A search among crystals of space group C2/m for a given longitudinal speed of sound

We search 9 crystals of space group C2/m for a longitudinal speed of sound of 5.94 km/s. The tolerance is 0.10 km/s. Candidates are calculated one after the other with SevenNet-l3i5 in SevenNet. Earlier calculations provide the following values of mean nearest-neighbour distance.

```
candidate  mean nearest-neighbour distance (Å)
Sr2RuSnO6                               2.1275
W2Mo5                                   2.7273
Co5Ir                                   2.4876
YTaPb2S6                                2.5726
Cd4PbSe5                                2.8752
Lu2Pb2O7                                2.1054
Ca2HfRuO6                               2.0881
CaMnTe2                                 3.0258
ZrHfO4                                  2.0755
```

Among crystals of space group C2/m, those with a larger mean nearest-neighbour distance mostly have a lower longitudinal speed of sound, according to earlier results. The search uses this trend.

First, Cd4PbSe5: the longitudinal speed of sound is 3.65 km/s.

Below the target, the search moves to a smaller mean nearest-neighbour distance and takes Sr2RuSnO6 (2.1275 Å). This gives 5.98 km/s.

The tolerance is met. The search is complete after two runs.